**Finding the strain along [11-20] under uniaxial stress that gives Li2NbSbO6 (R-3) a wanted transverse strain**

The task: find the strain along [11-20] under uniaxial stress at which Li2NbSbO6 (R-3) has a transverse strain of -0.22 %, to within 0.05 %. Each run is a PET-OMat-S calculation in UPET 0.3.1. The choice is limited to -2, -1, +1 and +2 %, the only settings at which runs can be made.

At -1 %, the first result is 0.23 %. So far the result is too high. We know that a crystal that is stretched in one direction usually shrinks across it, so we move to +2 % and get -0.44 %. A linear estimate from the last two runs points to about +1.0 %, so we run at +1 %, the closest setting, and get -0.22 %. That is close enough to the target of -0.22 %, and we are done after three runs.